# Selection among crystals that contain aluminium by band gap

The aim is to identify which of 11 crystals that contain aluminium has a band gap of 1.143 eV, within 0.200 eV. The band gap is calculated for one candidate at a time, using LDA in Quantum ESPRESSO. All calculations were performed on structures that had been relaxed beforehand with PBEsol. Each candidate is listed below together with its mean atomic mass, which is already known.

```
candidate  structure  mean atomic mass (u)
BaZrAl2O6     P2_1/m                  37.9
AlBPN            R3m                  20.7
Al5GaP6           Cm                  32.5
Al2Fe         I4/mmm                  36.6
AlInO3            Cm                  38.0
Al4GaP5          R3m                  33.3
AlCdNi6C2     P4/mmm                  51.6
Sr2Al5Ga3         P2                  51.9
Y3Al2InN6       P3m1                  43.3
AlN        NiAs type                  20.5
AlAsO4           I-4                  27.7
```

Among crystals that contain aluminium, a higher mean atomic mass has mostly been found together with a smaller band gap in earlier results, and the search is directed accordingly.

The search begins with AlInO3. Its band gap is calculated to be 1.996 eV. As the result is too high, a candidate with a higher mean atomic mass is taken next. For AlCdNi6C2 (51.6 u), the calculation gives 0.000 eV. A straight line through the last two results places the target at a mean atomic mass of about 43.8 u. Of the remaining candidates, Y3Al2InN6 comes closest, at 43.3 u, and gives 1.228 eV. The value agrees with the target of 1.143 eV within the tolerance, so this crystal is the one being looked for.